Goal for AlGaAsP (Pmm2): find the biaxial strain in the (010) plane that gives a volume per atom of 22.56 Å³, to within 0.07 Å³. Runs are done in tblite 0.8.0 at the GFN1-xTB level. The available settings are -2.4, -1.2, 0, +1.2 and +2.4 %, and no others can be run.

Beginning with +2.4 %, the value comes out at 22.94 Å³. Stretching a crystal usually gives it more volume. With the value too high, that points to +1.2 % as the next setting. Result: 22.55 Å³. Close enough to 22.56 Å³. Stopped after two runs.